The mean nearest-neighbour distance of Co2NiSi6 (I4/mmm) is to be brought to 2.3307 Å, within 0.0020 Å. The required biaxial strain in the (001) plane is found by runs with PBE, done in the unnamed plane-wave code. No settings other than -2.4, -1.2, 0, +1.2 and +2.4 % can be used for the runs.

The starting point is +1.2 %. There, 2.3222 Å is found. +2.4 % is chosen next. The reason is that the current value is too low and stretching a crystal usually moves its atoms apart. The run at +2.4 % gives 2.3317 Å. With this, the tolerance is met after two runs. No further runs are made. For exactly 2.3307 Å, about +2.27 % would be needed. This is found by interpolation between the runs.